The task is to find the pressure that gives TiCrAlC (P3m1) a lattice parameter a of 2.91 Å within 0.01 Å. Each run is a SevenNet-l3i5 calculation in SevenNet 0.13.0. The set of possible settings is fixed: 0, 2, 4 and 6 GPa.

The first run, at 0 GPa, gives 2.95 Å. So far the value is too high. The next setting follows from the fact that pressure usually shortens the lattice parameters, which points to 4 GPa. Its result is 2.93 Å. The last step helped but did not go far enough. At 6 GPa, further in the same direction, the result is 2.91 Å. The value is acceptably close to 2.91 Å, so no further runs are needed.